## Which of the crystals that contain aluminium has the wanted band gap

The task here is to find, among 9 crystals that contain aluminium, a crystal whose band gap is 1.6 eV within 0.1 eV. Each candidate is calculated in turn with HSE06@PBE in GPAW 26.7.0. The crystal structures used here had been relaxed beforehand with r2SCAN+D3(BJ). The table below gives the mean atomic mass of each candidate, which is known beforehand.

```json
[
  {"candidate": "AlGaTe2 (P3m1)", "mean atomic mass (u)": 87.98},
  {"candidate": "AlBPN (P-6m2)", "mean atomic mass (u)": 20.69},
  {"candidate": "AlB2N3 (R32)", "mean atomic mass (u)": 15.10},
  {"candidate": "AlSe (P6_3mc)", "mean atomic mass (u)": 52.98},
  {"candidate": "Al7GaTe3Se3S2 (Pm)", "mean atomic mass (u)": 58.90},
  {"candidate": "AlHO2 (Cmc2_1)", "mean atomic mass (u)": 15.00},
  {"candidate": "Al8Te2Se3S3 (Cm)", "mean atomic mass (u)": 50.26},
  {"candidate": "Al2TeSe (P6_3mc)", "mean atomic mass (u)": 65.13},
  {"candidate": "Al2SeS (P-6m2)", "mean atomic mass (u)": 41.25}
]
```

Earlier results for crystals that contain aluminium show that those with a higher mean atomic mass mostly have a smaller band gap. We use this to guide the choice among the candidates. Starting with AlHO2, we obtain a band gap of 7.3 eV. This is too high, so the next candidate should have a higher mean atomic mass. We take AlGaTe2, with a mean atomic mass of 87.98 u, and obtain 1.2 eV. Since the value is too low, we choose Al7GaTe3Se3S2, which has a lower mean atomic mass of 58.90 u. The calculation yields 1.6 eV. This crystal therefore meets the target of 1.6 eV within the tolerance, and the search ends after three runs.